## AlInO3 (R32): biaxial strain in the (0001) plane required for a given minimum direct gap

This search determined the biaxial strain in the (0001) plane at which the minimum direct gap of AlInO3 (R32) equalled 2.81 eV within 0.01 eV, using PBEsol in Quantum ESPRESSO. Calculations could be carried out only at -0.5, 0, +0.5 and +1 %.

The search began at -0.5 %, where the calculation gave 2.89 eV. The value from the first run was too high, and that run had already used a setting at the limit of the range. This left settings on one side only. The run with +0.5 % gave 2.73 eV. A straight line through the last two runs reached the target at about 0.00 %. The nearest available setting, 0 %, gave 2.81 eV. The result lay within the tolerance around the target of 2.81 eV, so no further run was made.

The runs were entered in the following table in the order in which they were performed.

| strain (%) | minimum direct gap (eV) |
|---|---|
| -0.5 | 2.89 |
| 0.5 | 2.73 |
| 0 | 2.81 |